The aim was to find the pressure at which the volume per atom of La4TiAs4C (P-6m2) reached 30.1 Å³, within 0.2 Å³. This was done with PET-OMat-S calculations in UPET. Only the settings 0, 2, 4 and 6 GPa were available for the runs.

Starting at 2 GPa, the first result was 31.2 Å³.

The value so far was too high. Since pressure lowers the volume per atom, the next run used 6 GPa, which gave 29.3 Å³.

Drawing a straight line through the last two results placed the target near 4.3 GPa. The closest setting available was 4 GPa, and it gave 30.1 Å³.

That value was close enough to 30.1 Å³, and no further runs were made. In total the search took three runs.